The question is which of 11 crystals of space group Pm that contain sulfur has a mean nearest-neighbour distance of 2.548 Å, within 0.020 Å. The mean nearest-neighbour distance is calculated for one candidate at a time with optB88-vdW in CP2K 2026.2.

Already known for all candidates is the mean atomic mass. It appears in the table.

```
candidate    mean atomic mass (u)
ReWS4                       83.05
TiSn3Se3S5                  66.77
Hf2WMoSe3S5                 86.17
Pb4TeSe2S                  143.30
Ti2W2Te6SeS                111.67
NbGaSe2S2                   64.12
ScTaS6                      52.28
GeSn3Se3S5                  68.83
PdPtTe2S2                  103.47
PtSn3Se3S5                  79.04
Pb4TeSeS2                  137.44
```

For crystals of space group Pm that contain sulfur, the mean atomic mass and the mean nearest-neighbour distance tend to rise together. A higher mean atomic mass usually means a larger mean nearest-neighbour distance. The search uses this pattern.

The first candidate is Hf2WMoSe3S5. Its mean nearest-neighbour distance comes out as 2.503 Å. The target is higher. Hence PdPtTe2S2 is tried, whose mean atomic mass is higher at 103.47 u. Its value is 2.553 Å. This is the crystal sought. The search stops after two runs.